The band gap of BSbO4 (I-4) as a function of thickness of a film with (100) faces

At which thickness of a film with (100) faces does the band gap of BSbO4 (I-4) reach 4.4 eV, within 0.1 eV? We answer this with HSE06@PBE calculations in GPAW. Structure relaxation was done separately, with r2SCAN, before these runs. Only the settings 4.8, 7.2, 9.6 and 12 Å are available for runs.

We start at 7.2 Å and obtain 4.7 eV. Since the value is too high and the direction is unknown, we try 12 Å. This gives 4.2 eV.

Between 7.2 Å and 12 Å the target must be reached, so 9.6 Å comes next. It gives 4.5 eV. The result lies within the tolerance, and the target of 4.4 eV is met after three runs.